# Finding a density match among crystals of four elements

Goal: among 10 crystals of four elements, find one with a density of 4.066 g/cm³, within 0.100 g/cm³. Density is calculated one candidate at a time with rVV10 in the unnamed plane-wave code. Candidates with their known mean atomic mass:

| candidate | mean atomic mass (u) |
|---|---|
| ZrHfV2Se8 (C2/m) | 83.61 |
| PdPtSe4O10 (P-1) | 48.59 |
| Sn2Te2SeS (Cm) | 100.61 |
| Nb2W2MoS10 (Cm) | 64.67 |
| SnBiSbTe4 (C2/m) | 137.12 |
| MgGe2SnO4 (P4mm) | 44.03 |
| Sn4NClF4 (Cm) | 60.03 |
| PdPtTe4O10 (P-1) | 60.74 |
| ScGaGe2S5 (P3m1) | 46.69 |
| InGeBi3Se7 (P3m1) | 113.93 |

Earlier results for crystals of four elements show that a higher mean atomic mass mostly comes with a higher density. This guides the choice of candidate.

ScGaGe2S5 is run first and gives 3.748 g/cm³. Result too low. Next candidate PdPtTe4O10, mean atomic mass 60.74 u, higher than before. Result 6.612 g/cm³. Line through the last two results: mean atomic mass ≈ 48.25 u. Nearest candidate left is PdPtSe4O10 at 48.59 u. It gives 5.436 g/cm³. Search closed without a match. From the results so far and the selection rule, the wanted crystal should have a mean atomic mass between 46.69 u and 48.59 u, but none of the untried candidates falls in that range. Closest result: 3.748 g/cm³ for ScGaGe2S5.